This part of the data set records a search for the volume per atom that brings the pressure of Cr (diamond) to 5.2 GPa, to within 1.0 GPa, using calculations with PBE in the unnamed plane-wave code. Because runs are possible only at 14.59, 15.916, 17.243 and 17.906 Å³, any setting outside this list lies beyond what the data set can address.

At 14.59 Å³, the starting point, the calculation yields 16.6 GPa. The result up to here was too high. Given that a smaller volume means a higher pressure, the appropriate next setting was 15.916 Å³, and it gave 4.5 GPa. The value of 4.5 GPa obtained at 15.916 Å³ meets the target, so the search stops here after two runs.